The aim is to find the biaxial strain in the (10-10) plane that brings the mean nearest-neighbour distance of ZnCdO2 (P3m1) to 2.0555 Å, with a tolerance of 0.0004 Å. Runs were done with revPBE+D3 in SIESTA 5.4.2. Apart from -0.75, 0, +0.75 and +1.5 %, no settings are accessible to the runs.

A first calculation was made at +1.5 %, giving 2.0591 Å. The value so far is too high. Since stretching a crystal usually moves its atoms apart, the next run uses 0 %, which gives 2.0546 Å. The results at 0 % and +1.5 % bracket the target. A run at +0.75 %, between the two, yields 2.0568 Å. No available setting reaches the target of 2.0555 Å within tolerance. It is bracketed by the neighbouring settings 0 % and +0.75 %, of which 0 % is closer, with 2.0546 Å. From a straight line between the two results, the target would be met at about +0.31 %.

All runs described above are listed below in the order in which they were carried out.

```
strain (%)  mean nearest-neighbour distance (Å)
1.5                                      2.0591
0                                        2.0546
0.75                                     2.0568
```